# Finding a crystal with a set change in volume per atom among point defects in crystals that contain sulfur

Task: among 10 point defects in crystals that contain sulfur, find one with a change in volume per atom of -0.917 % ± 0.100 %. Each candidate is calculated separately with PBE+D3(BJ) in VASP 6.6.1. Previous calculations provide the distance to the site's neighbours for each candidate, shown in the table.

```
candidate,crystal structure,defect,mean distance to neighbours (Å)
TiNbSn2S8,P3m1,12.5% As,2.63
ZrNbMo2S8,P3m1,"Fe-doped, cell of 36 atoms",2.33
VWSe2S2,P3m1,"Bi-doped, cell of 24 atoms",2.70
VWTe2S2,P-6m2,"Se-doped, cell of 24 atoms",2.45
PtSn2Se4S2,Cm,"P-doped, cell of 27 atoms",2.48
Ti2Sn2SeS7,P3m1,"Bi-doped, cell of 36 atoms",2.69
ZrHfSe2S2,P3m1,"Br-doped, cell of 24 atoms",2.77
TiSnTe2S2,P3m1,"Bi-doped, cell of 24 atoms",2.68
Sn2Se3S,P-3m1,8.33% Nb,2.61
W2SeS3,P3m1,"As-doped, cell of 24 atoms",2.52
```

The distance to the site's neighbours serves as a guide here, since earlier results for point defects in crystals that contain sulfur show that a larger distance to the site's neighbours mostly comes with a larger change in volume per atom.

1. First run: Sn2Se3S with 8.33% Nb, giving -0.542 %.
2. The result is above the target. We move to a smaller distance to the site's neighbours and take As-doped W2SeS3 (2.52 Å), which gives 0.093 %.
3. The result for As-doped W2SeS3 moved away from the target, against the rule of thumb, so the distance to the site's neighbours is not all that matters. Since that is too high, Se-doped VWTe2S2, with a smaller distance to the site's neighbours of 2.45 Å, is next. Result: -0.975 %.

The crystal fits the target -0.917 %. The search is finished.